Which of 13 crystals that contain hafnium comes to a band gap of 3.78 eV, within 0.20 eV, was determined through successive TPSS calculations in VASP 6.6.1, one candidate per run. The atomic positions and cell shapes had been optimized beforehand with PBE. For all candidates, the mean atomic mass is known beforehand, as shown below.

| candidate | structure | mean atomic mass (u) |
|---|---|---|
| BaSrHfTiO6 | F-43m | 55 |
| SrCaHf2O6 | P4/mmm | 58 |
| ZrHf3O8 | P-4m2 | 63 |
| ZrHfO4 | P-4m2 | 56 |
| HfTi2NbSi4 | Pmm2 | 60 |
| Sr2HfSnO6 | P4/m | 57 |
| ZrHfH2 | Pmm2 | 68 |
| Hf4Ti2C3N3 | Pm | 74 |
| Sr2HfSnO6 | C2/m | 57 |
| Ba2HfTiO6 | P4/mmm | 60 |
| HfTiC2 | R3m | 63 |
| HfNbN2 | P-6m2 | 75 |
| HfTiN | Cmmm | 80 |

Earlier results for crystals that contain hafnium show that those with a higher mean atomic mass mostly have a smaller band gap, and this trend guided the choice.

1. For Ba2HfTiO6, the first crystal calculated, the band gap is 1.85 eV.
2. The value being too low, the search turns to ZrHfO4, which has a lower mean atomic mass (56 u). Its calculated value is 4.41 eV.
3. The result lies above the target, and the search moves to a higher mean atomic mass. For SrCaHf2O6 (58 u) the calculation yields 3.81 eV.

This crystal is therefore the one that was sought, and the search ended there.